## Adjusting the biaxial strain in the (0001) plane to reach a set volume per atom in Y2Sc2AlN5 (R3m)

The aim was to find the biaxial strain in the (0001) plane for which Y2Sc2AlN5 (R3m) has a volume per atom of 11.937 Å³, to a tolerance of 0.020 Å³. Calculations were carried out with PET-OMAD-S in UPET. Runs are available at 0, +0.75, +1.5 and +2.25 % and at no other settings.

An initial calculation at +2.25 % returned 12.208 Å³.

The next setting, +1.5 %, was selected on physical grounds: the value so far was too high, and stretching a crystal usually gives it more volume. This run gave 12.072 Å³.

A linear estimate based on the last two runs places the target near +0.76 %. We therefore calculated at +0.75 %, the closest available setting, and obtained 11.935 Å³.

With this value inside the tolerance, the search was concluded.